### Search over biaxial strain in the (11-20) plane for a target density in CrMoN2 (P-3m1)

For CrMoN2 (P-3m1), the biaxial strain in the (11-20) plane is adjusted until the density comes to 8.065 g/cm³, within 0.009 g/cm³. The density is calculated with MACE-MPA-0 in MACE 0.3.16. Runs are available only at -2.25, -1.5, -0.75 and 0 %.

The first run, at 0 %, gives 7.889 g/cm³. The last result was too low. The next setting was chosen on the side indicated by a known effect. That effect is that stretching a crystal usually lowers its density. With −0.75 %, the value is 7.954 g/cm³. A linear estimate from the last two runs puts the target near −2.03 %. The closest setting is −2.25 %, which gives 8.071 g/cm³. This is within the tolerance of the target, so the search stops.